This part asks at which thickness of a film with (110) faces the density of states near the Fermi level of HfRu (CsCl type) comes to 0.597 states/eV per atom, with a tolerance of 0.005 states/eV per atom. To answer this, calculations were run with PBE in GPAW 26.7.0. Before these calculations, the crystal structures were relaxed with PBEsol, which is another method. No settings other than 6.8, 9.1, 11.4 and 13.6 Å can be used in the calculations.

The first run, at 13.6 Å, gives 0.521 states/eV per atom.
Since the first result was too low and it came from the setting at the very end of the range, the search had to move in the only direction left. This led to 9.1 Å, which gave 0.595 states/eV per atom.
This is within the tolerance of the target, so the search ends here.